I ask at which biaxial strain in the (001) plane the volume per atom of SiC (Amm2) reaches 11.47 Å³, within 0.02 Å³, and answer it with non-SCC DFTB calculations in DFTB+ 25.1. For this question I am restricted to runs at 0, +1, +2 and +3 %.

The run at 0 % comes first and gives 11.33 Å³. The value so far is too low. Since stretching a crystal usually gives it more volume, I move to +2 %, which gives 11.64 Å³. A linear estimate from the last two runs puts the target near +0.9 %. I run at +1 %, the closest available setting, and get 11.48 Å³. This meets the target of 11.47 Å³ within the tolerance, so no further run is needed.